The task is to find, among 10 crystals that contain tungsten, a crystal with a density of 9.814 g/cm³, within 0.200 g/cm³. Candidates are calculated one after another with r2SCAN in VASP.

For all candidates, the mean atomic mass is known in advance:

| candidate | structure | mean atomic mass (u) |
|---|---|---|
| HfWC2 | R-3m | 96.59 |
| WMo3N4 | P-6m2 | 65.96 |
| WSi2 | I4/mmm | 80.00 |
| IrW2MoO8 | Cmm2 | 65.32 |
| Ni4WMo3O16 | C2 | 40.10 |
| Nb2W3C2N3 | P-6m2 | 80.34 |
| W4Mo3N7 | P-6m2 | 80.09 |
| W3Mo2 | Fmmm | 148.68 |
| Ti2W5 | Fmmm | 144.99 |
| Co3W | Cu3Au type | 90.16 |

The choice is guided by earlier results for crystals that contain tungsten, which show that those with a higher mean atomic mass mostly have a higher density.

The calculation for Nb2W3C2N3, the first candidate, yields 12.522 g/cm³.

Too high. We move to a lower mean atomic mass and take Ni4WMo3O16, whose mean atomic mass is 40.10 u. The result is 6.318 g/cm³.

A straight line through the last two results puts the target at a mean atomic mass of about 62.78 u. Of the remaining candidates, IrW2MoO8 comes nearest (65.32 u), and it gives 9.731 g/cm³.

This agrees with the target of 9.814 g/cm³ within the tolerance, which identifies the crystal sought after three runs.